Among 11 crystals of space group P1, we are looking for one whose band gap is 1.833 eV, to within 0.200 eV. Each candidate is calculated in turn with HSE06@PBE in GPAW. The atomic positions and cell shapes were relaxed in advance, using PBEsol.

Here is the mean atomic mass of each candidate, known before the search begins.

```
candidate      mean atomic mass (u)
Si2GeN4                          26
SiGeC2O8                         21
Ta3NbN4O4                        63
ZrHf3O8                          63
AlGa3In4As4P4                    70
KBa2Na3Sn2O8                     47
Si2SnS5O                         39
GeCO4                            25
Al3GaIn4As4P4                    65
BaSr3Sn4O8                       63
Ga6Sb2As3P                       76
```

Earlier results for crystals of space group P1 show that those with a higher mean atomic mass mostly have a smaller band gap. We use this to guide the choice among the candidates. The search opens with BaSr3Sn4O8, whose calculated band gap is 2.466 eV. The value lies above the target, so we turn to AlGa3In4As4P4, whose mean atomic mass of 70 u is higher. It comes out at 1.324 eV. Drawing a straight line through the last two results, we expect the target near a mean atomic mass of 67 u. The closest remaining candidate is Al3GaIn4As4P4, at 65 u, which gives 1.735 eV. With that, this crystal meets the target of 1.833 eV, and no further candidates need checking.